**Finding the strain along [100] under uniaxial stress at which MgAl2Ga2CdO8 (Imm2) reaches a target volume per atom**

Calculations with PBEsol in VASP are used to find the strain along [100] under uniaxial stress at which the volume per atom of MgAl2Ga2CdO8 (Imm2) equals 10.445 Å³ to within 0.009 Å³. Within this work, runs are possible at -2, -1, 0, +1 and +2 % and at no other settings.

With 0 % as the first setting, the result is 10.532 Å³. It is known that stretching a crystal usually gives it more volume. With the present value too high, the next run therefore uses -1 %, which yields 10.488 Å³. The last two runs, joined by a straight line, place the target at about -2.0 %. At -2 %, the nearest setting to that, the result is 10.443 Å³. With this value inside the tolerance, the search is complete after three runs.